**Search for a given volume per atom among crystals of space group Fmm2**

Among 12 crystals of space group Fmm2, one is sought whose volume per atom equals 15.77 Å³, to within 0.60 Å³. Candidates are calculated one after another with LDA, using SIESTA. The following table lists the candidates together with their mean atomic mass, which is already known.

| candidate | mean atomic mass (u) |
|---|---|
| Rb2TeBr3Cl3 | 72 |
| TaWMo | 154 |
| BP | 21 |
| ZnCu2PbSe2S2 | 78 |
| Zn2AlAgSe2S2 | 61 |
| SiC3 | 16 |
| TiZnCu2Se2S2 | 58 |
| Li2ZnGeSe2S2 | 47 |
| BN | 12 |
| Si3Sn | 51 |
| NiAg10PdSn4 | 107 |
| AlB6AsN6 | 18 |

Among crystals of space group Fmm2, previous calculations indicate that a higher mean atomic mass generally accompanies a larger volume per atom. The search is directed accordingly. The initial candidate, Zn2AlAgSe2S2, gives a value of 21.28 Å³. As the result is too high, BP is chosen next, its mean atomic mass of 21 u being lower. It produces 16.16 Å³. This crystal is therefore the one sought, and the search concludes.